Finding the biaxial strain in the (0001) plane at which B2PN (R3m) reaches a wanted mean nearest-neighbour distance

Using CP2K with PBE, we search for the biaxial strain in the (0001) plane at which the mean nearest-neighbour distance of B2PN (R3m) equals 1.7108 Å, allowing 0.0010 Å. Runs can be performed at -2, -1, 0, +1 and +2 %, but not at any intermediate setting.

We start at 0 %, which gives 1.6959 Å. So far the value is too low. We know that stretching a crystal usually moves its atoms apart, so the search continues with +2 % and obtains 1.7102 Å. That result meets the target of 1.7108 Å within the tolerance, and we stop after two runs.